Calculations with LDA+U in Quantum ESPRESSO are used to identify, among 12 crystals that contain oxygen, a crystal with a minimum direct gap of 2.35 eV, within 0.08 eV. Candidates are taken one at a time. The table below lists each candidate together with its mean atomic mass, which is already known.

| candidate | mean atomic mass (u) |
|---|---|
| MgZnO2 (Pmmn) | 30.4 |
| KLaTi2O6 (Amm2) | 37.0 |
| Zn2SiO4 (spinel) | 31.8 |
| Mg5CdO6 (P-6m2) | 27.5 |
| MgZnO2 (R-3m) | 30.4 |
| ZnGeO2 (Cmmm) | 42.5 |
| MgZnO2 (P4/mmm) | 30.4 |
| KLaTi2O6 (Fm-3m) | 37.0 |
| MgZnO2 (P3m1) | 30.4 |
| Mg3ZnO4 (Pm-3m) | 25.3 |
| Mg2SiO4 (spinel) | 20.1 |
| Mg5ZnO6 (P-6m2) | 23.6 |

In selecting candidates, use was made of the observation that crystals that contain oxygen with a higher mean atomic mass mostly have a smaller minimum direct gap, according to earlier results.

For the first candidate, Mg2SiO4, the minimum direct gap comes out as 5.32 eV.

Since the result is too high, KLaTi2O6 (Amm2) is chosen next for its higher mean atomic mass of 37.0 u. Its calculated value is 2.32 eV.

As the result lies within the tolerance, the search ended with this crystal.